Among 12 crystals that contain titanium, the aim is a formation energy of −2.821 eV/atom (tolerance 0.100 eV/atom). Candidates are calculated one by one using LDA in VASP.

Earlier calculations give the mean nearest-neighbour distance of each candidate:

| candidate | structure | mean nearest-neighbour distance (Å) |
|---|---|---|
| TiTaGe2 | Amm2 | 2.683 |
| TiTaPb2O6 | P4/mmm | 2.116 |
| La2TiGaO6 | P4/mmm | 2.079 |
| Ti4Si3Ge | R3 | 2.564 |
| Sr2ZrTiO6 | P4/mmm | 2.124 |
| SrZrTiPbO6 | I-4 | 2.086 |
| HfTi2N2O | I4mm | 2.078 |
| TiSnN2 | R-3m | 2.194 |
| TiTaAl4 | Amm2 | 2.686 |
| TiMo | Cmme | 2.625 |
| Ti2SiC | P-6m2 | 2.264 |
| TiWO4 | I-4m2 | 1.941 |

Prior data on crystals that contain titanium link a larger mean nearest-neighbour distance with a higher formation energy in most cases. This relation directs the search.

We start with Ti4Si3Ge, which gives −0.577 eV/atom. This is too high, so a crystal with a smaller mean nearest-neighbour distance follows: TiTaPb2O6, with 2.116 Å. It gives −2.579 eV/atom. A linear estimate from the last two results places the target near a mean nearest-neighbour distance of 2.062 Å. The closest remaining candidate, HfTi2N2O at 2.078 Å, yields −2.388 eV/atom. The rule of thumb fails for HfTi2N2O, whose result moved away from the target. The mean nearest-neighbour distance alone does not decide the outcome. To lower the result, the search moves to a smaller mean nearest-neighbour distance with TiWO4 (1.941 Å), which gives −2.805 eV/atom. With the target of −2.821 eV/atom met, this crystal is the one sought, found after four runs.